# Searching crystals of space group Pmm2 for a target volume per atom

Which of these 12 crystals of space group Pmm2 has a volume per atom of 12.44 Å³, to within 0.40 Å³? We find out by calculating candidates one after another with vdW-DF-cx in SIESTA. For reference, the known values of mean atomic mass are:

| candidate | mean atomic mass (u) |
|---|---|
| Mo3SnSe4S4 | 70.9 |
| CrMoN2 | 44.0 |
| NbWTeS3 | 83.4 |
| Hf3Zn | 150.2 |
| Zn4TeSe2S | 72.4 |
| Al3B5N8 | 15.4 |
| ZrHfSe2O2 | 76.6 |
| Ti2VMoSi4 | 44.4 |
| TiSiSnC | 51.7 |
| NbPtIrW5 | 174.9 |
| Nb3Zn | 86.0 |
| BaSrTi2O6 | 41.7 |

Within crystals of space group Pmm2, the volume per atom is mostly larger when the mean atomic mass is higher, based on earlier results. We lean on that here. First up is Zn4TeSe2S, with a volume per atom of 23.14 Å³. Above target, so on to Al3B5N8, where the mean atomic mass is lower (15.4 u). It gives 9.83 Å³. Linear estimate from the last two results: a mean atomic mass of about 26.6 u. Among the candidates left, BaSrTi2O6 is closest (41.7 u) and gives 12.35 Å³. The search is done, since this crystal is the match. Total: three runs.